Using PBEsol in CP2K 2026.2, we search for the biaxial strain in the (001) plane at which the Fermi velocity of WSiGe (I4mm) equals 4.857 ×10⁵ m/s within 0.010 ×10⁵ m/s. The available runs cover -3, -2, -1 and 0 %, and no other settings.

At -1 %, the first calculation gives 4.898 ×10⁵ m/s.

We are above the target. To find out which direction helps, we run at 0 % as well, which gives 4.832 ×10⁵ m/s. The target of 4.857 ×10⁵ m/s sits between the results for -1 % and 0 %, but no setting lies between these two, and neither result is within the tolerance. The closest is 0 %, with 4.832 ×10⁵ m/s. A straight line through both results hits the target at about -0.4 %.